The target here is a mean nearest-neighbour distance of 1.9865 Å for PbTiO3 (P4mm), accepted within 0.0008 Å. Runs at different values of the biaxial strain in the (001) plane are calculated with PBE in VASP 6.6.1 until one meets it. The set of settings for which runs can be carried out is fixed to -2, -1, 0, +1 and +2 %.

At 0 %, the first calculation gives 1.9930 Å. A result that is too high can be corrected with a known relation, namely that stretching a crystal usually moves its atoms apart. Following it, the search continues at −1 %, which gives 1.9894 Å. From the last two runs, a linear estimate puts the target at about −1.8 %. The run is made at −2 %, the nearest available setting, and gives 1.9864 Å. This value matches 1.9865 Å within the tolerance, which ends the search.